A value of the pressure is looked for at which the band gap of LiHfTiBiO6 (F-43m) lies within 0.01 eV of 2.54 eV. The calculations are done in VASP with HSEsol. The crystal structures used here had been relaxed beforehand with a different method, r2SCAN. Calculations can be run only at the following settings: 0, 3, 6, 9 and 12 GPa.

The first run is made at 12 GPa, and a value of 2.59 eV is obtained. The search was started at an extreme setting, and the result came out too high. Only one direction is left open. With 6 GPa, the next run yields 2.48 eV. A straight line through the last two runs reaches the target at about 9.3 GPa. The nearest setting available is 9 GPa, where 2.54 eV is obtained. The difference from the target, 2.54 eV, is now within the tolerance, so the search can be ended.